Zn2NCl (P3m1): adjusting biaxial strain in the (0001) plane to reach a required volume per atom

At which biaxial strain in the (0001) plane does the volume per atom of Zn2NCl (P3m1) reach 15.901 Å³, within 0.040 Å³? This is answered by calculations with PET-MAD-S 1.6+D3(BJ) in UPET. The admissible settings are -1, 0, +1 and +2 %, and no values between them are computed.

At 0 %, the starting point, the result is 16.141 Å³. So far the value is too high. It is known that stretching a crystal usually gives it more volume. The search therefore moves to −1 %, with the result 15.883 Å³. The target is reached within the tolerance after two runs, and the search ends here. Interpolation between the calculated points puts exactly 15.901 Å³ near −0.93 %.